This page tracks a search for the pressure that brings the mean nearest-neighbour distance of Sr2Al5Ga3 (P2) to 2.709 Å within 0.003 Å, with each run done in CP2K at the PBE+D3(BJ) level. Because runs can only be done at 0, 1, 2, 3 and 4 GPa, the question has to be settled at one of these settings.

The first run, at 0 GPa, gives 2.739 Å.

Our current value is too high. Physics points the way here: pressure usually brings the atoms closer together. Following that, we moved to 1 GPa and obtained 2.723 Å.

A straight line through the last two runs reaches the target at about 1.9 GPa. The nearest available setting is 2 GPa, and it gives 2.708 Å.

This lies within the tolerance of the target, so the search ends here, after three runs.